For TiCo2Ir (P4/mmm), we seek the biaxial strain in the (110) plane that yields a Fermi velocity of 3.13 ×10⁵ m/s to within 0.01 ×10⁵ m/s, by means of rSCAN calculations in VASP. The calculations employ structures relaxed in advance with r2SCAN. The settings considered here are limited to -1, -0.5, 0, +0.5 and +1 %.

Starting at 0 %, we obtain 3.22 ×10⁵ m/s.
As the result lies above the target and the direction of change is not yet known, a second calculation is carried out at +0.5 %. It gives 3.17 ×10⁵ m/s.
The last two runs, joined by a straight line, indicate a setting of about +0.90 %. The nearest available choice is +1 %, returning 3.12 ×10⁵ m/s.
The target is reproduced within the tolerance, and the search terminates at this point.